# Finding the strain along [010] under uniaxial stress that gives Ga2O3 (C2/m) a chosen minimum direct gap

Calculations with PBEsol in VASP are used to answer one question: at which strain along [010] under uniaxial stress does Ga2O3 (C2/m) reach a minimum direct gap of 2.189 eV, within 0.007 eV? Only a fixed set of settings can be run: 0, +1, +2 and +3 %.

At +2 %, the starting point, the value comes out as 2.139 eV. The result is too low, but one point alone does not show the direction. A second run at +1 % gives 2.186 eV. At +1 % we obtain 2.186 eV, and the target is met. In total the search took two runs.